### Value of the biaxial strain in the (0001) plane for a chosen Drude plasma energy in Ti (hcp)

Calculations with r2SCAN in the unnamed plane-wave code are used to find the biaxial strain in the (0001) plane that brings the Drude plasma energy of Ti (hcp) to 3.906 eV, within 0.005 eV. Calculations are available only at the following settings: -1.6, -0.8, 0, +0.8 and +1.6 %.

A first run is made at -1.6 %. It gives 3.843 eV. Since the first run sat at the edge of the available settings and fell short, the next run uses 0 % from the remaining side. The result is 3.906 eV. The result meets the target of 3.906 eV within the tolerance, so no further run is needed. The search took two runs.